Which of 11 crystals of three elements has a minimum direct gap of 2.17 eV, within 0.08 eV? To find out, the minimum direct gap is calculated with revPBE in GPAW for one candidate at a time. These calculations start from structures relaxed with r2SCAN, not with the method used for the properties themselves. For every candidate we already know the mean atomic mass, as given in the following table.

```
candidate	structure	mean atomic mass (u)
AlIn2Sb3	Imm2	103.7
Tl3AsSe3	R3m	132.1
AlIn2P3	Imm2	58.3
TaCuN2	R-3m	68.1
BaTiF6	P2/m	37.4
SnSiO4	Fmmm	35.1
TiSiO4	Pmma	23.3
SnPb3Te4	P4/mmm	156.3
Si7PbC8	P3m1	31.2
BaSiF6	P2/m	34.9
WGeO4	P2/c	53.4
```

Among crystals of three elements, a higher mean atomic mass mostly goes with a smaller minimum direct gap, as earlier results show. This tells us which candidates to try first.

The search opens with SnSiO4, which gives 2.40 eV. Since the value is too high, we choose WGeO4, which has a higher mean atomic mass of 53.4 u. The calculation yields 2.18 eV. This crystal therefore meets the target of 2.17 eV within the tolerance, and the search ends after two runs.